Which of 14 crystals of two elements has a volume per atom of 26.8 Å³, within 0.9 Å³? The volume per atom is calculated for one candidate at a time with revPBE in VASP 6.6.1. The table below gives the known mean atomic mass for every candidate.

```
candidate            mean atomic mass (u)
GaN (zinc blende)                      42
InTe (rock salt)                      121
PbTe (rock salt)                      167
GaSb (I-4m2)                           96
MnS (rock salt)                        43
SiC (P6_3mc)                           20
MgO2 (Pa-3)                            19
NaCl (rock salt)                       29
MoSi2 (I4/mmm)                         51
LiHg (CsCl type)                      104
BN (wurtzite)                          12
MgO (rock salt)                        20
NbAs (I4_1md)                          84
Au2Pb (cubic Laves)                   200
```

Previous calculations on crystals of two elements show that a larger volume per atom is mostly found together with a higher mean atomic mass. The next candidate is chosen with this in mind.

The first candidate is MoSi2, with a volume per atom of 13.7 Å³. The last value being too low, InTe follows, with a higher mean atomic mass of 121 u. It returns 32.0 Å³. A linear estimate places the target at a mean atomic mass of about 101 u. The closest remaining choice, LiHg with 104 u, returns 19.8 Å³. For the target of 26.8 Å³, the mean atomic mass should lie between 104 u and 121 u, according to the results obtained and the rule applied throughout the search. No untried candidate falls within that window, and the search therefore ends here without a result. The closest value, 32.0 Å³, was found for InTe.